Runs with r2SCAN in VASP were carried out on Hg3Te2Se (I-4m2) to find the pressure that gives a volume per atom of 32.2 Å³, within 0.2 Å³. Only the settings 0, 2, 4 and 6 GPa are available for the runs.

A first run was made at 0 GPa, giving 33.6 Å³. Because pressure lowers the volume per atom, a value that is too high indicates on which side the next setting should lie. The run is therefore made with 4 GPa. It gives 31.1 Å³.

According to a straight line through the last two points, the target lies at about 2.2 GPa. A run at the nearest setting, 2 GPa, yielded 32.2 Å³. As the target is reached within the tolerance, the search is stopped. Three runs were made in all.